The task is to find the share of Se replaced by S at which Pb2TeSe (Pmmm) has a formation energy of −0.448 eV/atom, give or take 0.001 eV/atom. We use PET-OMat-S in UPET and try one setting after another. Only 0, 33.3, 66.7 and 100 % are available as settings for the runs, and any answer must be chosen from among them.

We begin with a first run at 66.7 %, which gives −0.452 eV/atom.
The value falls short of the target, but we need a second point to see the trend. At 33.3 % we obtain −0.466 eV/atom.
That change moved the value away from the target. We therefore turn around and try 100 %, which gives −0.448 eV/atom.
The result lies within the tolerance, which means the search is finished. Reaching −0.448 eV/atom took three runs.